Candidates: 12 crystals of space group C2/m. Target volume per atom 42.466 Å³ ± 0.700 Å³. One calculation per candidate, MACE-MPA-0+D3(BJ), MACE. Mean atomic mass of each candidate, already known:

| candidate | mean atomic mass (u) |
|---|---|
| Mg2P2O7 | 20 |
| AgAsBr4 | 84 |
| HfWN2O2 | 70 |
| WSeS | 98 |
| Cs3GaO3 | 74 |
| AlCl3 | 33 |
| Y2ScCu3O6 | 42 |
| YI3 | 117 |
| Hg3Bi2S2Cl8 | 91 |
| RbK5Cl6 | 41 |
| CuCl2 | 45 |
| NbVO5 | 32 |

Among crystals of space group C2/m, those with a higher mean atomic mass have mostly had a larger volume per atom in earlier results, so the search uses mean atomic mass as a guide.

First candidate: AgAsBr4. Volume per atom: 28.123 Å³. To bring the result up, YI3 is calculated next, with a higher mean atomic mass of 117 u. It gives 42.083 Å³. This crystal fits. No further candidates checked.